Using PBEsol in GPAW, I searched for the pressure that brings the mean nearest-neighbour distance of LiZr2BiSe6 (Pmm2) to 2.5678 Å, within 0.0009 Å. The settings are limited to 0, 0.5, 1, 1.5 and 2 GPa, so any run has to use one of them.

I began with a run at 0 GPa and got 2.5831 Å. At this point the result was too high. It is known that pressure usually brings the atoms closer together, and that told me which side to search on. The next setting was 1 GPa, with a result of 2.5745 Å. The last two runs put the target at about 1.78 GPa on a straight line. At 2 GPa, the nearest available setting, I got 2.5659 Å. Since the target falls between the runs at 1 GPa and 2 GPa, I chose 1.5 GPa, between the two. It gave 2.5702 Å. No setting met the tolerance. The target of 2.5678 Å lies between the results for 1.5 GPa and 2 GPa, which are neighbouring settings, but neither result is close enough. The closer of the two is 2 GPa, at 2.5659 Å. A straight line between the two results reaches the target at about 1.78 GPa.